Our question is simple to state: what pressure brings the band gap of Ge3PbTe4 (R3m) to 0.89 eV, to within 0.01 eV? Calculations with QSGW in VASP 6.6.1 will tell us. The structures used here were relaxed beforehand with HSE06, another method. Runs are available at 0, 1, 2 and 3 GPa and at no other settings.

The first run, at 0 GPa, gives 0.92 eV. The value from the first run, made at the end of the range, is too high. The remaining settings all lie on one side, so 2 GPa comes next. It yields 0.83 eV. A linear estimate from the last two runs points to about 0.7 GPa. The nearest setting available is 1 GPa, and there the result is 0.88 eV. That result is close enough to 0.89 eV, and we can stop.